The task is to find, among 15 crystals of space group Pm-3m, one with an effective hole mass of 0.63 mₑ to within 0.04 mₑ. Candidates are calculated one by one with PBEsol in VASP.

The table below lists the minimum direct gap for each candidate, taken from earlier calculations.

| candidate | minimum direct gap (eV) |
|---|---|
| K3SF | 2.44 |
| BaSr3O4 | 2.31 |
| Rb3BrO | 0.38 |
| Sr3PCl3 | 1.47 |
| Ca3SbN | 0.31 |
| Sr3PbO4 | 1.49 |
| Sr3AsCl3 | 1.48 |
| Ca4Te3Se | 1.45 |
| K3SeF | 2.28 |
| K3IO | 1.08 |
| K3TeF | 2.45 |
| Mg3H3N | 3.50 |
| Ca3BiN | 0.31 |
| Sr3CaSe4 | 1.99 |
| Ca3SbCl3 | 1.65 |

Within crystals of space group Pm-3m, earlier work shows that a larger effective hole mass is mostly found together with a larger minimum direct gap, and candidates are chosen accordingly. The first calculation, for Sr3AsCl3, yields 0.36 mₑ. With the result below the target, Sr3CaSe4 follows, having a minimum direct gap of 1.99 eV, which is larger. Its result is 0.39 mₑ. The value lies below the target, so K3TeF, whose minimum direct gap of 2.45 eV is larger, is calculated next, giving 0.65 mₑ. The result falls within the tolerance of the target, so this is the crystal being sought.